### Tuning the formation energy of GaCuS2 (I-42d) by share of S replaced by Te

The task is to locate the share of S replaced by Te at which GaCuS2 (I-42d) reaches a formation energy of -0.54 eV/atom, with a tolerance of 0.02 eV/atom. Calculations were done with HSE06 in the unnamed plane-wave code. Only the following settings can be checked: 0, 25, 50, 75 and 100 %.

A first calculation at 0 % returns -0.74 eV/atom. Run one was made at the end of the range and returned too low a value. That leaves settings on one side only. 25 % comes next and gives -0.62 eV/atom.

Drawing a straight line through the last two results puts the target near 42 %. At 50 %, the nearest setting available, the result is -0.54 eV/atom. The result meets the target (-0.54 eV/atom) within tolerance. Search complete.

For reference, the runs are tabulated here in the sequence in which they were carried out.

```
share replaced (%)  formation energy (eV/atom)
0                                        -0.74
25                                       -0.62
50                                       -0.54
```